This search determines the strain along [1-100] under uniaxial stress that brings the transverse strain of ScTaSbP (P-6m2) to −0.813 %, within 0.080 %. Calculations use PBEsol and are performed in VASP 6.6.1. Runs are available only at the following settings: -2.4, -1.2, +1.2 and +2.4 %.

Run 1, at −1.2 %: 0.406 %. The current result is too high. It is known that a crystal that is stretched in one direction usually shrinks across it. Accordingly, +2.4 % is chosen next. Result: −0.814 %. This value lies within the tolerance around the target of −0.813 %, so the search stops here.